## Maximum atomic spin moment among crystals that contain antimony

The question addressed here is which of 11 crystals that contain antimony has a maximum atomic spin moment of 0.934 μB, within 0.100 μB. The maximum atomic spin moment is calculated for one candidate at a time with PBE in VASP.

For each candidate the density of states near the Fermi level is known from prior calculations, as set out below.

```
candidate              DOS within 0.2 eV of the Fermi level (states/eV per atom)
TiFeSb (half-Heusler)                                                      0.957
Ce2Sb (I4/mmm)                                                             3.781
MnNiSb (half-Heusler)                                                      0.254
InCoAu2Sb (P3m1)                                                           0.953
Fe2SbP (P-6m2)                                                             0.941
Mn2NiCuSb2 (R3m)                                                           0.348
Mn2Sb (P-62m)                                                              0.990
Cr2SbAs (P-6m2)                                                            0.647
CrSb2 (Pnnm)                                                               0.475
NaMnSb (P4/nmm)                                                            0.625
NdFe2Sb2 (I4/mmm)                                                          1.478
```

Prior results for crystals that contain antimony suggest that the maximum atomic spin moment is mostly smaller where the density of states near the Fermi level is higher, and the search makes use of this relation.

For CrSb2, the first candidate, the maximum atomic spin moment is found to be 2.878 μB.

As the result is too high, Mn2Sb is chosen next, its density of states near the Fermi level of 0.990 states/eV per atom being higher. It produces 3.085 μB.

Against the expectation from the rule of thumb, Mn2Sb gives a value further from the target. The density of states near the Fermi level is therefore not the sole factor, and the search proceeds. As the result is too high, Ce2Sb is chosen next, its density of states near the Fermi level of 3.781 states/eV per atom being higher. It produces 0.912 μB.

The value lies within the tolerance of the target, and the crystal sought has been identified after three runs.